**Finding the share of In replaced by B that sets the transverse speed of sound of InP (zinc blende)**

The target is a transverse speed of sound of 2.930 km/s for InP (zinc blende), with a tolerance of 0.100 km/s. The share of In replaced by B is varied, and each setting is calculated with PET-OMAD-S in UPET. Only the values 0, 25, 50, 75 and 100 % can be sampled in the calculations.

A first run at 75 % yields 4.285 km/s. Too high so far. To find the direction, a second run is made at 25 %, giving 2.898 km/s. This meets the target of 2.930 km/s within the tolerance. The search ends.